Using PBEsol in VASP, we calculate the density of 9 crystals of space group P-6m2 that contain ruthenium one at a time until one reaches 14.58 g/cm³, within 0.20 g/cm³.

The table lists the mean atomic mass of each candidate, which we already know.

| candidate | mean atomic mass (u) |
|---|---|
| AlRu7 | 91.81 |
| RhRu9 | 101.25 |
| CuRu3 | 91.69 |
| ZrRuN2 | 55.08 |
| IrRu7 | 112.46 |
| NiIrRu2 | 113.26 |
| CoRu5 | 94.05 |
| CoNiRu2 | 79.94 |
| CrRu3N4 | 51.40 |

Earlier results for crystals of space group P-6m2 that contain ruthenium show that those with a higher mean atomic mass mostly have a higher density. We use this to guide the choice. First we calculate CrRu3N4, which gives a density of 9.36 g/cm³. The result falls short, so we pick IrRu7, whose mean atomic mass is higher at 112.46 u. We obtain 13.93 g/cm³. We need a higher value, so we choose NiIrRu2, with a higher mean atomic mass of 113.26 u. Its result is 14.54 g/cm³. So this is the crystal we want. The search takes three runs in total.